Among 8 crystals with the zinc-blende structure, one with an isotopically pure lattice thermal conductivity at 300 K of 296.33 W/(m K) (tolerance 4.00 W/(m K)) is sought. Each candidate is calculated separately, PET-MAD-S 1.6 in UPET 0.3.1. The table lists the mean atomic mass, known beforehand, for each candidate.

\begin{tabular}{lr}
\hline
candidate & mean atomic mass (u) \\
\hline
MgTe & 76 \\
InAs & 95 \\
ZnTe & 96 \\
MgSe & 52 \\
CdTe & 120 \\
AlN & 20 \\
AlP & 29 \\
HgTe & 164 \\
\hline
\end{tabular}

The choice of candidates follows a trend seen earlier for crystals with the zinc-blende structure. Those with a higher mean atomic mass mostly have a lower isotopically pure lattice thermal conductivity at 300 K. The search starts at MgTe, which gives an isotopically pure lattice thermal conductivity at 300 K of 17.91 W/(m K). The result is too low. Moving to a lower mean atomic mass, AlN at 20 u gives 298.83 W/(m K). That is within the tolerance around the target of 296.33 W/(m K), so this crystal is the answer. The search took two runs.